## Biaxial strain in the (001) plane and the minimum direct gap of K2CuSb (Cmcm)

For K2CuSb (Cmcm), which biaxial strain in the (001) plane gives a minimum direct gap of 1.27 eV, within 0.01 eV? Each run is a PBE+D3 calculation in Quantum ESPRESSO 7.5. A relaxation with r2SCAN preceded these calculations. Only the following settings are available: -2, -1, 0, +1 and +2 %.

The first run is at -2 %. It gives 1.23 eV.
A value that is too low at an end setting leaves one direction open. The search takes that direction. 0 % gives 1.27 eV.
That meets the tolerance, and the search stops after two runs.